Finding the biaxial strain in the (001) plane at which HfNb2Pb3O9 (Cmmm) reaches a wanted mean nearest-neighbour distance

I search for the biaxial strain in the (001) plane at which the mean nearest-neighbour distance of HfNb2Pb3O9 (Cmmm) comes to 2.2282 Å, accepting a deviation of 0.0010 Å. Each run is a PBE calculation in CP2K 2026.2. Only the following settings can be computed: -2.4, -1.2, 0, +1.2 and +2.4 %.

My first calculation is at -1.2 %, and the result is 2.1989 Å.

The result is too low. I know that stretching a crystal usually moves its atoms apart, so the next setting is +1.2 %. It gives 2.2260 Å.

The direction was right, the step too small, so I try +2.4 % further on, which gives 2.2284 Å.

With this I have met the target of 2.2282 Å after three runs.